**Setting the minimum direct gap of BaSnO3 (cubic perovskite) by shear strain between [110] and [001]**

For BaSnO3 (cubic perovskite), the shear strain between [110] and [001] is varied until the minimum direct gap lies within 0.008 eV of 1.868 eV. The minimum direct gap at each setting is calculated with r2SCAN in the unnamed code. Runs are available only at 0, +1.5, +3 and +4.5 %.

A first calculation at +3 % yields 1.935 eV. The result is above the target. To learn the direction, a run at 0 % follows, which gives 2.042 eV. The last two results, joined by a straight line, point to about +4.9 %. We run the nearest available setting, +4.5 %, and obtain 1.872 eV. The search is complete after three runs, since this value is within the tolerance.